Calculations with PBEsol, run in GPAW, were set up to find the biaxial strain in the (001) plane at which the in-plane stress of SiGe4Sn (Imm2) reached 2.2 GPa, give or take 0.2 GPa. Only a fixed set of settings was available for the simulations: -2, -1, +1 and +2 %.

Starting at -2 %, the calculation returned -2.5 GPa. The value so far was too low. Since more stretching needs more tensile stress, the next run used -1 %, which gave -1.2 GPa. The last two runs, joined by a straight line, pointed to roughly +1.6 %. At +2 %, the closest setting on offer, the result was 2.1 GPa. This matched 2.2 GPa closely enough, and the search was complete.